The task is to find one of 9 aluminium-doped crystals that contain germanium whose maximum gap near the Fermi level is 0.7 eV, within 0.1 eV. The maximum gap near the Fermi level is obtained from calculations with r2SCAN in VASP, made for a single candidate at a time. The table below gives the distance to the site's neighbours of every candidate, taken from earlier calculations.

| candidate | crystal structure | defect | mean distance to neighbours (Å) |
|---|---|---|---|
| SiGe5 | C2/m | Al-doped, cell of 24 atoms | 2.4483 |
| Si3Ge5 | P3m1 | Al-doped, cell of 32 atoms | 2.4297 |
| Zn4Si3GeN8 | P-4 | Al-doped, cell of 32 atoms | 1.9213 |
| GeSnO4 | P-42_1m | Al-doped, cell of 24 atoms | 1.9321 |
| HfGe5N8 | I-4 | Al-doped, cell of 28 atoms | 1.9087 |
| Si2GeSnO8 | P1 | Al-doped, cell of 24 atoms | 1.7382 |
| Si3Ge4Sn3 | Cm | Al-doped, cell of 30 atoms | 2.5788 |
| Si5Ge7 | R3 | Al-doped, cell of 24 atoms | 2.4480 |
| GeC | R3m | Al-doped, cell of 30 atoms | 2.0020 |

Earlier results for aluminium-doped crystals that contain germanium show that those with a larger distance to the site's neighbours mostly have a smaller maximum gap near the Fermi level. This guides the choice among the candidates.

We begin with Al-doped Si3Ge4Sn3, for which the calculation gives 0.3 eV. This is too low, so a crystal with a smaller distance to the site's neighbours comes next: Al-doped Si5Ge7, whose distance to the site's neighbours is 2.4480 Å. It gives 0.3 eV. Since the result falls short of the target, we turn to a smaller distance to the site's neighbours and take Al-doped Si3Ge5, with 2.4297 Å, which gives 0.5 eV. The value is below the target, and the next candidate is therefore Al-doped GeC, whose distance to the site's neighbours of 2.0020 Å is smaller. Its result is 2.2 eV. With the value of 0.5 eV for Al-doped Si3Ge5 as the nearest result, the search has reached its end. What has been computed so far, read together with the rule that shaped the search, requires a distance to the site's neighbours between 2.0020 Å and 2.4297 Å. Among the candidates still untried, none has a distance to the site's neighbours in that range.